**Searching aluminium vacancies for a wanted defect formation energy**

The question is which of 12 aluminium vacancies has a defect formation energy of 2.45 eV, within 0.30 eV. The defect formation energy is calculated for one candidate at a time with LDA in VASP.

The following table shows the outward shift of the neighbours of the candidates, as obtained in earlier calculations.

| candidate | crystal structure | defect | mean outward shift of neighbours (Å) |
|---|---|---|---|
| TiTaAl6 | Cmmm | Al vacancy (site 3 of 3), cell of 31 atoms | −0.019 |
| AlRu3 | Fm-3m | Al vacancy, cell of 31 atoms | −0.022 |
| GaAlN2 | P3m1 | Al vacancy, cell of 35 atoms | 0.222 |
| ScAlO3 | R-3 | Al vacancy, cell of 39 atoms | 0.218 |
| Al8Co3 | C2/m | Al vacancy (site 4 of 4), cell of 32 atoms | −0.096 |
| NbAlCo6 | P4/mmm | Al vacancy, cell of 31 atoms | −0.072 |
| GaAl3N4 | P-43m | Al vacancy, cell of 31 atoms | 0.208 |
| Al5AsP4 | R3m | Al vacancy (site 3 of 5), cell of 29 atoms | −0.143 |
| Al3In2As3P2 | R3m | Al vacancy (next to 1 As and 3 P), cell of 29 atoms | −0.064 |
| Al3CoAu | P3m1 | Al vacancy (9-fold site), cell of 29 atoms | −0.069 |
| Al7GaN8 | Cm | Al vacancy (site 6 of 7), cell of 31 atoms | 0.208 |
| Al3Sb2As | Imm2 | Al vacancy (next to 2 As and 2 Sb), cell of 29 atoms | −0.257 |

For aluminium vacancies, earlier results suggest that a larger outward shift of the neighbours mostly goes with a higher defect formation energy, and the choice of candidates follows this.

1. The first candidate is the Al vacancy in GaAl3N4, and its defect formation energy comes out as 10.04 eV.
2. Since the value is too high, a smaller outward shift of the neighbours is needed. The Al vacancy in Al8Co3 has −0.096 Å and gives −0.40 eV.
3. A straight line through the last two results puts the target at an outward shift of the neighbours of about −0.013 Å. Of those left, the Al vacancy in TiTaAl6 comes nearest (−0.019 Å). It gives 2.42 eV.

So this is the crystal that fits the target of 2.45 eV. The search ends after three runs.